Which biaxial strain in the (11-20) plane gives the wanted maximum zone-centre phonon frequency without LO shift for ZnSnO3 (R3c)

The maximum zone-centre phonon frequency without LO shift of ZnSnO3 (R3c) should come to 680.2 cm⁻¹, within 1.0 cm⁻¹. I searched for the biaxial strain in the (11-20) plane that does this, using r2SCAN in the unnamed code. We can only run it at 0, +1, +2 and +3 %.

I started at +3 %. That gave 670.9 cm⁻¹.

My first run was at an end of the range. The value came out too low. That leaves settings on one side only, so I moved to +1 %. It gives 689.8 cm⁻¹.

A straight line through the last two runs reaches the target at about +2.0 %. The nearest available setting is +2 %. It gave 679.8 cm⁻¹.

This lies within the tolerance of the target. The search took three runs.